At what biaxial strain in the (111) plane does Ti (fcc) have a density of 4.672 g/cm³, within 0.007 g/cm³? PBEsol runs in the unnamed code are used to find out. At -0.8, 0, +0.8 and +1.6 % a run is possible, and at no other setting.

At +0.8 %, the first result is 4.717 g/cm³.
The value so far is too high. Since stretching a crystal usually lowers its density, the next setting is +1.6 %. It gives 4.671 g/cm³.
That is within the tolerance of the target, so the search ends.
Exactly 4.672 g/cm³ lies at about +1.583 %, interpolating between runs.